At which pressure does the lattice parameter a of Al2GaBN4 (Pm) come to 4.835 Å, within 0.004 Å? Calculations with PBE, run in the unnamed code, are used to settle this. Calculations are limited to a fixed set of settings, namely 0, 3, 6 and 12 GPa.

At 0 GPa, the starting point, the result is 4.859 Å. The value obtained so far is too high. Because pressure usually shortens the lattice parameters, the search moves to 6 GPa, which gives 4.816 Å. Following a straight line through the previous two runs, the target should lie near 3.3 GPa. The nearest setting that can be used is 3 GPa, and it yields 4.837 Å. With this, the target of 4.835 Å is met within the tolerance, and no further runs are needed.